Calculations with optB88-vdW in VASP are used to determine the pressure at which the lattice parameter a of AlNi2Ag (F-43m) equals 5.8114 Å, within 0.0070 Å. The settings at which a calculation may be performed are restricted to 0, 3, 6 and 12 GPa.

The first run, at 0 GPa, gives 5.9497 Å. The next setting is fixed by the observation that pressure usually shortens the lattice parameters. As the present value is too high, the run is made at 6 GPa. It gives 5.8765 Å.

The linear estimate from the last two runs is about 11.3 GPa. Since 12 GPa is the nearest available setting, it is chosen, and it gives 5.8146 Å. The required value, 5.8114 Å, is reproduced within the tolerance, and the search is concluded.

A summary of all runs is given in the following table, arranged in the order in which they were made.

```
pressure (GPa),a (Å)
0,5.9497
6,5.8765
12,5.8146
```